Tuning the band gap of SiO2 (rutile) through the biaxial strain in the (001) plane

The task is to find the biaxial strain in the (001) plane at which SiO2 (rutile) has a band gap of 6.93 eV. A deviation of 0.03 eV is allowed. Each run uses HSE06@PBE in GPAW 26.7.0. The structures used here come from an earlier relaxation with PBE. Only a fixed set of settings is available. These are -1.5, -0.75, 0, +0.75 and +1.5 %.

We begin with 0 %. This gives 7.16 eV. We are above the target. With one run, the trend is unknown. The next run is at +0.75 % and gives 7.04 eV.

Draw a straight line through the last two results. It meets the target near +1.44 %. The closest setting we can use is +1.5 %, which gives 6.92 eV. The tolerance is met. The search took three runs in total.